### Crystals that contain aluminium: search by minimum direct gap

The goal is to find, among 13 crystals that contain aluminium, one with a minimum direct gap of 2.0 eV ± 0.2 eV. Each candidate is calculated with rSCAN in VASP 6.6.1. Known values of formation energy from earlier calculations are collected here for all candidates.

| candidate | formation energy (eV/atom) |
|---|---|
| Al2O3 (R3m) | −3.293 |
| AlGaO3 (R3m) | −2.650 |
| AlGaCu2Se4 (I-4) | −0.670 |
| LaAlO3 (P3m1) | −3.049 |
| AlPO4 (P3_221) | −2.942 |
| AlB3N4 (P-43m) | −1.152 |
| Al4As3P (Amm2) | −0.668 |
| AlGaSbAs (P3m1) | −0.323 |
| Al3Sb2As (I-4m2) | −0.364 |
| AlSb (zinc blende) | −0.274 |
| LiAlF4 (P-43m) | −3.569 |
| Al5As2P3 (I-4m2) | −0.709 |
| Li2AlGaO4 (Pmn2_1) | −2.633 |

Previous results for crystals that contain aluminium show formation energy and minimum direct gap moving in opposite directions in most cases, with a higher formation energy usually paired with a smaller minimum direct gap. This guides the selection.

The first candidate is Al2O3, with a minimum direct gap of 5.1 eV.

Too high. The next candidate, AlB3N4, has a higher formation energy of −1.152 eV/atom and gives 4.2 eV.

Since the value is too high, we choose AlSb, whose formation energy is higher at −0.274 eV/atom. The result is 2.0 eV.

This crystal meets the target of 2.0 eV within tolerance, so the search stops.